We seek the thickness of a film with (010) faces at which AlInAsP (Pm) has an electron affinity of 4.122 eV, within 0.030 eV. The calculations use PBE in GPAW 26.7.0. The geometry of each crystal was first relaxed with PBEsol. The search is limited to the settings 6.1, 10.2, 14.3 and 18.4 Å.

The first run is at 10.2 Å. It gives 4.252 eV. The result exceeds the target. We need a second point to see the trend. At 18.4 Å, the value is 4.103 eV. The result is close enough to 4.122 eV. No further run is needed.